Tuning the volume per atom of KMgF3 (cubic perovskite) by biaxial strain in the (001) plane

This memo reports a search for the biaxial strain in the (001) plane at which KMgF3 (cubic perovskite) has a volume per atom of 13.026 Å³, to within 0.030 Å³. All runs use PBEsol in Quantum ESPRESSO 7.5. Only the following settings can be checked: 0, +1, +2 and +3 %.

The first run, at 0 %, gives 12.662 Å³. Current result: too low. It is known that stretching a crystal usually gives it more volume. That points to +2 %, which gives 13.033 Å³. Since this is within tolerance, the search ends after two runs. For reference, interpolation gives about +1.96 % as the setting for exactly 13.026 Å³.